Using SIESTA with PBE, we calculate the density of states near the Fermi level of 12 crystals that contain cobalt one at a time, until one reaches 0.527 states/eV per atom within 0.040 states/eV per atom. Prior to these calculations, each structure was relaxed using PBEsol. The table below lists the mean atomic mass of each candidate, which is already known.

```
candidate           mean atomic mass (u)
CoNiRu (Imm2)                      72.90
MnCo2Ge (Heusler)                  61.36
HfCoNiSi2 (I-4m2)                  70.46
Mn2CoAuGe2 (P-6m2)                 85.17
Al3CoNiRh (P4mm)                   50.25
MnFeCoNi5 (Pmmm)                   57.90
ZrCoNiSi2 (I-4m2)                  53.00
InCoCu (P6_3/mmc)                  79.10
CoCu3 (C2/c)                       62.39
MnCoS2 (P-3m1)                     44.50
CoNiPdPt (Pm)                     104.78
CoSi2 (fluorite)                   38.37
```

The choice is guided by earlier results for crystals that contain cobalt: where the mean atomic mass is higher, the density of states near the Fermi level is mostly higher as well. We start with Mn2CoAuGe2, which gives 0.787 states/eV per atom. With the result too high, we turn to HfCoNiSi2, which has a lower mean atomic mass (70.46 u). Result: 0.612 states/eV per atom. A straight line through the last two results puts the target at a mean atomic mass of about 63.32 u. Of the candidates left, CoCu3 comes nearest with 62.39 u, and it gives 0.726 states/eV per atom. Against expectation, CoCu3 took the value away from the target. Clearly more than mean atomic mass matters here, and the search goes on. With the result too high, we turn to ZrCoNiSi2, which has a lower mean atomic mass (53.00 u). Result: 0.635 states/eV per atom. A linear estimate based on the last two results gives a mean atomic mass of about 41.86 u. Of the remaining crystals, MnCoS2 is closest at 44.50 u, and its result is 0.539 states/eV per atom. With this result, the crystal that was looked for is found after five runs.